The band gap of AlGaSbAs (R3m) as a function of biaxial strain in the (0001) plane

At which biaxial strain in the (0001) plane does AlGaSbAs (R3m) reach a band gap of 0.213 eV, within 0.005 eV? We answer this with PBE calculations in GPAW 26.7.0. Any run has to use one of -2, -1, 0, +1 and +2 %.

A first run at 0 % returns 0.273 eV.

The value is above the target. With only one point, the direction is unclear, so we try -1 % and get 0.305 eV.

Drawing a straight line through the last two points puts the target near +1.9 %. We run the closest available setting, +2 %, and get 0.215 eV.

That is close enough to the target of 0.213 eV, and the search stops here.